For Bi2Te2S (R-3m), the aim is a lattice parameter b of 4.24 Å, within 0.01 Å, by adjusting the share of Te replaced by Se. Each run is calculated with rev-vdW-DF2 in VASP 6.6.1. Calculations are available only at 0, 25, 50, 75 and 100 %.

A first calculation at 50 % gives 4.20 Å. The value falls short of the target, and the way to go is not yet known. A run at 100 % gives 4.12 Å.

A linear estimate from the last two runs puts the target near 25 %. The closest setting available is 25 %, which gives 4.24 Å. This lies within the tolerance, and the search ends after three runs.